At which thickness of a film with (110) faces does the ionisation energy of CuI (zinc blende) reach 4.626 eV, within 0.001 eV? Calculations with PBEsol in the unnamed code answer this. Runs could be performed at 6.3, 8.4, 10.5 and 12.6 Å and at no other settings.

To begin with, a run at 6.3 Å gives 4.827 eV.

With the first run placed at the extreme end of the range and its result too high, the search could only move in one direction. 10.5 Å was therefore tried next, giving 4.629 eV.

Continuing in the same direction to 12.6 Å gives 4.626 eV, since the last step did not go far enough.

Since this is within the tolerance of the target value, the search was complete after three runs.